## Finding the share of Ge replaced by Si that gives ZrCo6Ge6 (P6/mmm) a set mean nearest-neighbour distance

At which share of Ge replaced by Si does ZrCo6Ge6 (P6/mmm) reach a mean nearest-neighbour distance of 2.364 Å, within 0.002 Å? WC calculations in GPAW answer this. The available settings are 0, 33.3, 66.7, 83.3 and 100 %, and no others.

A first run at 100 % yields 2.358 Å.
With the extreme setting the value is too low, which leaves settings on one side only. 83.3 % comes next and gives 2.365 Å.
This meets the target: 83.3 % gives 2.365 Å, after two runs.